# Finding a crystal with a chosen formation energy among crystals that contain niobium

Question: which of 8 crystals that contain niobium has a formation energy of -1.44 eV/atom, within 0.08 eV/atom? The formation energy is calculated one candidate at a time with r2SCAN in VASP.

The candidates and their mean nearest-neighbour distances, as found in earlier calculations, are as follows.

| candidate | structure | mean nearest-neighbour distance (Å) |
|---|---|---|
| K2NaTaNb2O9 | Pm | 2.066 |
| Nb2GaC | P6_3/mmc | 2.344 |
| NbW | P3m1 | 2.731 |
| TaNbAg2O6 | R-3 | 2.080 |
| ScNbRu2Si2 | Pmn2_1 | 2.526 |
| Nb2WMo2 | R-3m | 2.752 |
| Ta3NbSe10 | Pmm2 | 2.466 |
| Hf4NbC3N2 | Imm2 | 2.250 |

Among crystals that contain niobium, a larger mean nearest-neighbour distance has mostly gone with a higher formation energy in earlier results. The search uses this to pick candidates.

First candidate: NbW, formation energy 0.38 eV/atom.

Too high, so a crystal with a smaller mean nearest-neighbour distance is next: Hf4NbC3N2 (mean nearest-neighbour distance 2.250 Å). It gives -1.46 eV/atom.

This crystal is the one that was looked for, and the search ends.